Which pressure brings the band gap of GaAlN2 (P4/mmm) to a set value?

Which pressure gives GaAlN2 (P4/mmm) a band gap of 1.308 eV, to within 0.020 eV? Runs with PBEsol in FLEUR settle the question. For this task, you pick your runs from 0, 5, 10 and 20 GPa and from nothing else.

The first run, at 0 GPa, gives 1.064 eV.

The first value is too low, and the setting behind it already lies at the edge of the range. The remaining candidates all lie on one side, and 10 GPa comes next. It yields 1.310 eV. This lies within the tolerance, so the search stops.